Identification of a crystal with a given electron affinity from among films that contain carbon

Among 8 films that contain carbon, one is sought whose electron affinity equals 4.114 eV within 0.090 eV. The candidates are calculated one after the other with RPBE in GPAW. The crystal structures had been relaxed with PBEsol before these calculations. For each candidate, the band gap has already been calculated. The values are as follows.

```
candidate	crystal structure	film	band gap (eV)
SiC2(11-20)	P-3m1	4.4 Å	0.187
TiSiC2(11-20)	P3m1	4.9 Å	0.461
BaCSNCl(010)	P2_1/m	6.9 Å	3.762
SnGeSiC(11-20)	P3m1	7.4 Å	0.323
TaSi3C4(11-20)	P3m1	6.3 Å	0.463
Si5Ge2C3(100)	C2	15.3 Å	0.425
SiC(10-10)	wurtzite	13.3 Å, H-capped	2.637
BPC2(110)	P222_1	14.3 Å	0.425
```

Among films that contain carbon, the electron affinity has in earlier results mostly fallen as the band gap rises, and the search is guided accordingly.

The first candidate is SiC2(11-20), whose electron affinity comes out as 4.465 eV.

The result lies above the target. The next choice is therefore TaSi3C4(11-20), whose band gap of 0.463 eV is larger. Its result is 3.957 eV.

As the value falls short of the target, the next candidate should have a smaller band gap. This is Si5Ge2C3(100), at 0.425 eV, which gives 4.068 eV.

The calculation for Si5Ge2C3(100) gives 4.068 eV, which lies within the tolerance. The search therefore ends after three runs.